### Strain along [110] under uniaxial stress required for a chosen transverse strain in LuGa5Co (P4/mmm)

Target: a transverse strain of -0.426 % for LuGa5Co (P4/mmm), to within 0.040 %, by varying the strain along [110] under uniaxial stress. Calculations were done with MACE-MPA-0 in MACE 0.3.16. We can carry out calculations at -1.6, -0.8, +0.8 and +1.6 %, and at no other settings.

The run at -0.8 % comes out at 0.217 %. A crystal that is stretched in one direction usually shrinks across it, as is well established. With the value too high, the search moves to +0.8 % and obtains -0.214 %. From the last two runs, a linear estimate gives roughly +1.59 %. The run at +1.6 %, the closest available, yields -0.422 %. That falls within the tolerance, which ends the search after three runs.